At which biaxial strain in the (0001) plane does LaYO3 (P3m1) have a band gap of 5.900 eV, to within 0.010 eV? We address this with G0W0@PBE calculations in VASP. Before these calculations, all structures had been relaxed with PBE. Only the settings -1.2, 0, +1.2 and +2.4 % were available for the runs.

A first calculation at 0 % returns 5.867 eV. The target is higher than this. A second point at +2.4 % is taken to find the direction. It returns 5.682 eV.

The last step went the wrong way. The next run is at −1.2 %, on the other side. It gives 5.897 eV. With 5.897 eV at −1.2 %, the target is met. Three runs were needed in all.